**In2Ag2Te3Se (C2): mean nearest-neighbour distance controlled by biaxial strain in the (001) plane**

We sought the biaxial strain in the (001) plane at which the mean nearest-neighbour distance of In2Ag2Te3Se (C2) reaches 2.6638 Å within 0.0020 Å, using PBEsol calculations in VASP. Calculations are available only at the following settings: -2.4, -1.2, 0, +1.2 and +2.4 %.

We began at 0 %, which yields 2.6692 Å. Because stretching a crystal usually moves its atoms apart, a value that is too high indicates on which side the target lies. The next run was therefore made at −2.4 % and yielded 2.6510 Å.

A straight line through the last two runs reaches the target at about −0.7 %. The nearest available setting, −1.2 %, gives 2.6596 Å. Between the neighbouring settings −1.2 % and 0 %, the computed values enclose the target of 2.6638 Å, yet both lie outside the tolerance. The best available result is therefore that of −1.2 %, 2.6596 Å. On linear interpolation, the target would be reached at approximately −0.7 %.